Exercise: find the strain along [100] under uniaxial stress for which the volume per atom of TiTeSe2 (Pm) equals 23.616 Å³ to within 0.040 Å³. We use r2SCAN+D3(BJ), as implemented in VASP 6.6.1. The allowed settings are 0, +1.2, +2.4 and +3.6 %, and no others.

Step 1: run at +3.6 %. The value is 23.707 Å³. Physics helps here: stretching a crystal usually gives it more volume. The current value is too high. So we move to +2.4 %. Its result is 23.505 Å³. Look at the neighbouring settings +2.4 % and +3.6 %. Their results bracket 23.616 Å³. Both miss the tolerance. The best available choice is +3.6 %, at 23.707 Å³. Interpolating linearly gives an estimate of about +3.1 %.